The biaxial strain in the (001) plane is varied until the calculated volume per atom of SrNb2PbO6 (P4/mmm) comes within 0.030 Å³ of 14.067 Å³. All runs use PBE in VASP. No settings other than 0, +1, +2 and +3 % are accessible to calculation.

At 0 %, the first run yields 13.504 Å³.

At this stage the result was too low. It is known that stretching a crystal usually gives it more volume. Accordingly, the search moved to +1 %, where the calculated value was 13.682 Å³.

A straight line through the last two runs reaches the target at about +3.2 %. The nearest available setting, +3 %, gives 14.069 Å³.

As this is within the tolerance of the target value, no further runs were made. The search required three runs.

All calculations described above are summarized below in chronological order.

```
strain (%)	volume per atom (Å³)
0	13.504
1	13.682
3	14.069
```